The task is to find which of 9 films that contain sulfur has an electron affinity of 3.2 eV, within 0.1 eV. Single-candidate runs with HSE06 in VASP are used. Lattice parameters and atomic positions come from an earlier relaxation with PBE. The candidates and their band gap, taken from earlier calculations:

| candidate | crystal structure | film | band gap (eV) |
|---|---|---|---|
| Mg2SeS(11-20) | P3m1 | 6.2 Å | 3.78 |
| CdSbS2Cl(001) | Pnma | 19.2 Å | 1.64 |
| Mg2TeS(010) | Cm | 8.7 Å | 3.20 |
| LiScS2(11-20) | R-3m | 7.4 Å | 3.09 |
| Pb2SeS(11-20) | R-3m | 8.6 Å | 1.89 |
| Li2S(110) | antifluorite | 4.0 Å | 4.35 |
| Hg2SeS(10-10) | P6_3mc | 11.3 Å | 0.92 |
| CuSbS2(100) | Pnma | 9.2 Å | 1.03 |
| MgMnS2(010) | Cm | 3.6 Å | 2.30 |

Among films that contain sulfur, a larger band gap mostly goes with a smaller electron affinity, according to earlier results. The choice of the next candidate follows this trend.

Starting with LiScS2(11-20) gives 3.0 eV. This is too low, so a crystal with a smaller band gap is next: Pb2SeS(11-20), with a band gap of 1.89 eV. It gives 3.2 eV. This is within the tolerance of the target, so this crystal is the one sought.